Using HSE06 calculations in VASP 6.6.1, one crystal at a time, we look among 8 crystals of space group P4/mmm for a band gap of 2.559 eV, within 0.090 eV. The mean nearest-neighbour distance of every candidate is already known from earlier calculations, and the values are collected in the following table.

```
candidate  mean nearest-neighbour distance (Å)
Ba2ZrTiO6                                2.171
SrCa2AsN                                 2.615
Ca2MgPN                                  2.404
ZrGe2SnO6                                2.174
LuMgNO                                   2.233
Co2RuMo                                  2.549
SrCa2SbN                                 2.674
SrCa2PN                                  2.592
```

For crystals of space group P4/mmm, earlier results indicate that mean nearest-neighbour distance and band gap mostly run against each other. A larger mean nearest-neighbour distance tends to mean a smaller value of band gap, and we let this steer the search.

Beginning with SrCa2PN, we find 1.163 eV. This is too low, so we turn to a crystal with a smaller mean nearest-neighbour distance: LuMgNO, whose mean nearest-neighbour distance is 2.233 Å. It gives 2.141 eV. The value lies below the target, so the next candidate should have a smaller mean nearest-neighbour distance. We take Ba2ZrTiO6, with 2.171 Å, and obtain 3.333 eV. The straight line through the two latest results meets the target at a mean nearest-neighbour distance of about 2.211 Å. Among the remaining crystals ZrGe2SnO6, with 2.174 Å, is closest, and its result is 2.521 eV. We have therefore found the crystal we were looking for, after four runs in total.